Goal: a uniaxial stress of -3.1 GPa (within 0.3 GPa) for Sr2TaAlO6 (P4/mmm), to be reached by adjusting the strain along [100] under uniaxial stress. All runs used PET-MAD-S 1.6 in UPET 0.3.1. We could run the calculations at -1, -0.5, +0.5 and +1 %, and at no other settings.

Run 1 was made at +1 % and gave 3.0 GPa.

So far the result was too high. It is known that more stretching needs more tensile stress. On that basis +0.5 % was chosen next. It gave 1.5 GPa.

From a straight line through the last two points, the target lay at about -1.03 %. At -1 %, the nearest available setting, the result was -3.3 GPa.

The result lay within the tolerance, so the search stopped there.

The table below records every run, in the order in which it was carried out.

```
strain (%)  uniaxial stress (GPa)
1                             3.0
0.5                           1.5
-1                           -3.3
```